## Matching a desired longitudinal speed of sound within a set of crystals of space group P3

Which of 11 crystals of space group P3 has a longitudinal speed of sound of 6.6 km/s, within 0.1 km/s? To find out, we calculate the longitudinal speed of sound of one candidate after another with PET-OMat-S in UPET. Previous calculations have established the mean nearest-neighbour distance of each candidate. These values are collected here.

```
candidate         mean nearest-neighbour distance (Å)
Ta3VCr2C6                                        2.01
Sc3Al3GaIn4BN12                                  1.93
ZrSi5SnC5                                        2.00
TaSi5SnC5                                        1.99
Al5GaAsPN4                                       1.99
Si5SnPbC5                                        2.00
Ca3Ag3AsP2                                       2.79
Si5GeSnC5                                        1.97
Ni3SeS                                           2.29
Sc3Al3Ga3In2BN12                                 1.91
MgBe4CdTe6                                       2.52
```

Since earlier results for crystals of space group P3 show that a larger mean nearest-neighbour distance mostly goes with a lower longitudinal speed of sound, the mean nearest-neighbour distance serves as a guide in this search. The search begins with Sc3Al3GaIn4BN12. Its calculated longitudinal speed of sound is 7.0 km/s. Since the value is too high, the next candidate is Ta3VCr2C6, with a larger mean nearest-neighbour distance of 2.01 Å. Its result is 6.6 km/s. After two runs, Ta3VCr2C6 gives 6.6 km/s and satisfies the target of 6.6 km/s.